At which pressure does the elastic constant C33 of BP (wurtzite) reach 571.98 GPa, within 5.00 GPa? Calculations with PBEsol in VASP answer this. We can run at 0, 4, 8 and 16 GPa. No other settings are possible.

First run: at 4 GPa, the value is 493.77 GPa.

Too low so far. To find the direction, we try 16 GPa. The result is 571.33 GPa. This falls within the tolerance of the target value, 571.98 GPa. The search ends after two runs.